The goal is a density of states near the Fermi level of 0.30 states/eV per atom, within 0.03 states/eV per atom. The candidates are 15 films that contain nitrogen. We calculate them one after the other with PBEsol, using VASP. The table below shows the mean nearest-neighbour distance for each candidate. These values come from earlier calculations.

| candidate | crystal structure | film | mean nearest-neighbour distance (Å) |
|---|---|---|---|
| Ti2Nb3CN4(010) | Immm | 6.5 Å | 2.0892 |
| HfN(110) | rock salt | 4.8 Å | 2.1917 |
| ZrTi4N5(001) | I4/m | 8.6 Å | 2.0336 |
| HfNb2CN2(10-10) | P-3m1 | 10.9 Å | 2.1008 |
| Ta3Mo3As2N4(10-10) | – | 8 Å, As at the surface | 2.2113 |
| Ta3CN2(010) | Amm2 | 4.5 Å | 2.0059 |
| HfWN2(11-20) | P-6m2 | 4.4 Å | 2.0870 |
| Zr2CN(11-20) | R-3m | 8.2 Å | 2.2035 |
| Hf3C2N(110) | I4/mmm | 9.1 Å | 2.2144 |
| Zr2HfCN2(010) | Imm2 | 6.9 Å | 2.2237 |
| Hf4N3(100) | I4/mmm | 11.2 Å | 2.1907 |
| Ti8CN3(100) | Cmmm | 7.0 Å | 2.0253 |
| Zr2N(001) | rutile | 6.5 Å | 2.1344 |
| Ta2Nb2CN3(010) | C2/m | 6.0 Å | 2.0662 |
| HfMoN2(11-20) | P-6m2 | 7.4 Å | 2.0913 |

For films that contain nitrogen, earlier results show that a larger mean nearest-neighbour distance mostly goes with a lower density of states near the Fermi level. We use this to pick the next candidate.

Candidate 1 is Ti8CN3(100). We get a density of states near the Fermi level of 0.98 states/eV per atom.

The value is above the target. So the next crystal should have a larger mean nearest-neighbour distance. Zr2HfCN2(010) has 2.2237 Å, and it gives 0.30 states/eV per atom.

So this crystal is the one we wanted. We stop.